How to set the strain along [0001] under uniaxial stress so that InAlN2 (R3m) reaches a chosen uniaxial stress

We want the strain along [0001] under uniaxial stress at which InAlN2 (R3m) has a uniaxial stress of -5.03 GPa, give or take 0.50 GPa. The runs below use PBE in VASP. The choice is limited to -1.6, -0.8, +0.8 and +1.6 %, so any answer has to be one of those.

I started at +1.6 %, which gives 4.67 GPa. The value so far is too high. Since more stretching needs more tensile stress, the next setting to try is -0.8 %, and that gives -2.35 GPa. A straight line through the last two runs reaches the target at about -1.72 %. The nearest available setting is -1.6 %, which gives -4.69 GPa. That meets the target within the tolerance, and the search ends here.

Below is a summary of every calculation mentioned above, listed in the order it was done.

| strain (%) | uniaxial stress (GPa) |
|---|---|
| 1.6 | 4.67 |
| -0.8 | -2.35 |
| -1.6 | -4.69 |